### Screening crystals of space group P2_1/c by volume per atom

The goal is a volume per atom of 13.07 Å³, within 0.40 Å³. The candidates are 12 crystals of space group P2_1/c. We calculate them one after the other with r2SCAN, using VASP. For every candidate, the mean atomic mass is known in advance. Here it is.

```
candidate  mean atomic mass (u)
GeSnO4                       43
NbGaO4                       38
PdBi                        158
ZnP2                         42
CsSb                        127
MgP4                         30
RuAs4                        80
BaBiO3                       79
YTaO4                        56
Ba2TaBiO6                    76
GeS2O6                       26
TaRuS4                       68
```

This rule holds for crystals of space group P2_1/c in earlier results: if the mean atomic mass is higher, the volume per atom is mostly larger too. It guides the search.

1. We start with RuAs4. Its volume per atom comes out as 18.88 Å³.
2. This is too high. So we pick a crystal with a lower mean atomic mass: YTaO4, with 56 u. It gives 13.12 Å³.

This is the crystal we were looking for.